Search over biaxial strain in the (0001) plane for a target mean nearest-neighbour distance in SnS2 (P6_3mc)

For SnS2 (P6_3mc), the goal is a mean nearest-neighbour distance of 2.6299 Å within 0.0020 Å, and the biaxial strain in the (0001) plane that gives it is sought through PBE+D3 calculations in CP2K. Only the settings -1.6, -0.8, 0, +0.8 and +1.6 % were available for the runs.

With the setting at 0 %, the first result is 2.6135 Å. The value so far is too low. Since stretching a crystal usually moves its atoms apart, the next setting is +0.8 %, which gives 2.6221 Å. A straight line through the last two runs reaches the target at about +1.53 %. The nearest available setting is +1.6 %, which gives 2.6308 Å. This is within the tolerance, and the search ends after three runs.